# A target volume per atom among crystals of two elements

This section searches 10 crystals of two elements for a volume per atom of 12.04 Å³, with a tolerance of 2.00 Å³. Each candidate is calculated in turn with PBEsol using VASP.

The mean atomic mass of each candidate is already known and is listed below.

| candidate | mean atomic mass (u) |
|---|---|
| TiMo3 (R-3m) | 84 |
| CsRb (P2_1/m) | 109 |
| NaBr (CsCl type) | 51 |
| SiC (P-3m1) | 20 |
| GaBi (R-3m) | 139 |
| La2Zn17 (R-3m) | 73 |
| Hf3Pd5 (P4/mmm) | 133 |
| Co5Cu3 (R-3m) | 61 |
| CsBa3 (Fm-3m) | 136 |
| TlBr (CsCl type) | 142 |

Earlier results for crystals of two elements show that those with a higher mean atomic mass mostly have a larger volume per atom. This guides the choice of candidates.

The first candidate is NaBr, with a volume per atom of 24.42 Å³. This result is too high, so the next candidate has a lower mean atomic mass: SiC, with 20 u. It gives 10.66 Å³. This crystal matches the target 12.04 Å³, so the search stops here after two runs.